At which biaxial strain in the (0001) plane does the band gap of Nb2PbO6 (R3) reach 2.614 eV, within 0.005 eV? Calculations with PBEsol in VASP 6.6.1 are used to answer this question. Calculations are available only at the following settings: 0, +0.5, +1 and +1.5 %.

The first run, at 0 %, gives 2.708 eV. With the extreme setting of the first run giving too high a result, every remaining candidate lay on a single side of it. Of these, +1 % was tried next, and the calculation returned 2.644 eV. A linear estimate from the two most recent results points to roughly +1.47 %. The closest setting that can be used is +1.5 %, and it yields 2.617 eV. That is close enough to the target of 2.614 eV, so the search stops after three runs.